# Finding the strain along [001] under uniaxial stress that gives YAlGaN3 (Cm) a chosen uniaxial stress

To find the strain along [001] under uniaxial stress at which YAlGaN3 (Cm) has a uniaxial stress of −2.676 GPa within 0.300 GPa, runs at several settings are calculated with PBE in Quantum ESPRESSO. Calculations are available only at -1.5, -0.75, +0.75 and +1.5 %.

A first run at +0.75 % yields 1.327 GPa. The value found up to this point is too high. More stretching needs more tensile stress, so the search moves to −1.5 %, where the result is −2.699 GPa. This meets the target of −2.676 GPa within the tolerance, which ends the search.